**Selecting among chlorine-doped crystals by change in volume per atom**

A change in volume per atom of 12.26 %, to within 0.50 %, is sought among 9 chlorine-doped crystals. Each candidate in turn is calculated with PBE in VASP 6.6.1. The following table lists the distance to the site's neighbours of the candidates, drawn from calculations carried out earlier.

```
candidate   crystal structure                      defect  mean distance to neighbours (Å)
Te                     P3_121  Cl-doped, cell of 27 atoms                             2.92
Cu2PHO5                  Pnnm  Cl-doped, cell of 36 atoms                             2.08
SiSn3O8                   R-3  Cl-doped, cell of 24 atoms                             2.46
CoNiO2                   R-3m  Cl-doped, cell of 28 atoms                             2.35
BaSr2Ti3O9              P-3m1  Cl-doped, cell of 30 atoms                             2.44
KI                  rock salt  Cl-doped, cell of 32 atoms                             3.39
TaNb2CN2                 P3m1  Cl-doped, cell of 24 atoms                             2.38
ZnSnO3                    R32  Cl-doped, cell of 40 atoms                             2.53
Sn2TeS3                  Ima2  Cl-doped, cell of 24 atoms                             2.89
```

The choice is guided by earlier results for chlorine-doped crystals: within that group, those with a larger distance to the site's neighbours mostly show a smaller change in volume per atom.

The first candidate is Cl-doped BaSr2Ti3O9, with a change in volume per atom of 4.39 %. Too low, so the search moves to a smaller distance to the site's neighbours. Cl-doped Cu2PHO5, at 2.08 Å, yields 12.32 %. This is the crystal sought, as its value is close enough to 12.26 %.